Finding the strain along [001] under uniaxial stress that gives Al2GaB2N5 (Cm) the wanted uniaxial stress

Using SevenNet 0.13.0 with SevenNet-l3i5, I looked for the strain along [001] under uniaxial stress at which the uniaxial stress of Al2GaB2N5 (Cm) came to 2.718 GPa, allowing a deviation of 0.600 GPa. The calculations could only be run at -2, -1, +1 and +2 %.

My first run was at +2 %. It gave 5.876 GPa.

The result so far was too high, and more stretching needs more tensile stress. That pointed to -1 % as the next setting, which gave -2.771 GPa.

A straight line through the last two runs reached the target at about +0.9 %. The nearest available setting was +1 %, which gave 2.885 GPa.

Since that was close enough to 2.718 GPa, no further runs were needed.